# Locating a target transverse speed of sound within a set of crystals that contain indium

To find a crystal among 11 crystals that contain indium with a transverse speed of sound of 2.171 km/s (within 0.040 km/s), candidates were calculated one after another at the PET-MAD-S 1.6+D3(BJ) level using UPET. The mean atomic mass of each candidate, which was already known, is listed in the following table.

| candidate | mean atomic mass (u) |
|---|---|
| InP (wurtzite) | 72.9 |
| Sc2In2N3F3 (C2) | 41.9 |
| Ga3In3Sb2As2P2 (Pmm2) | 84.1 |
| Al3InSbAsP2 (Pmm2) | 56.8 |
| AlIn3SbAsP2 (Pmm2) | 78.8 |
| Ga6In6Sb9As2P (P1) | 99.3 |
| GaInSb2 (P-4m2) | 107.0 |
| AlGaInAs3 (P3m1) | 72.7 |
| Al3GaIn2N6 (P31m) | 38.7 |
| In3AsP2 (Cm) | 80.2 |
| GaInAs2 (Amm2) | 83.6 |

The choice among the candidates is guided by earlier results for crystals that contain indium, in which a higher mean atomic mass mostly came with a lower transverse speed of sound. The first candidate is Al3InSbAsP2, with a calculated transverse speed of sound of 2.980 km/s. As the result is too high, Ga3In3Sb2As2P2 was taken next because of its higher mean atomic mass, 84.1 u, and it gives 2.387 km/s. A linear estimate from the last two results places the target near a mean atomic mass of 94.0 u. The closest remaining candidate is Ga6In6Sb9As2P, with 99.3 u. It gives 2.186 km/s. This matches the target of 2.171 km/s within the tolerance, so this crystal is the one in question.